The question was what biaxial strain in the (001) plane brings the minimum direct gap of NaBiS2 (I4_1/amd) to 1.40 eV, give or take 0.01 eV. I searched for the answer with HSE06@PBE in GPAW. Before these calculations I had relaxed the crystal structures with PBEsol. Runs are possible only at 0, +1, +2 and +3 %.

The first calculation was at +2 %. It came out at 1.37 eV.

That is too low, and from one run I couldn't tell which way to go, so I tried +3 % next. It gave 1.40 eV. This meets the target of 1.40 eV within the tolerance, and I ended the search after two runs.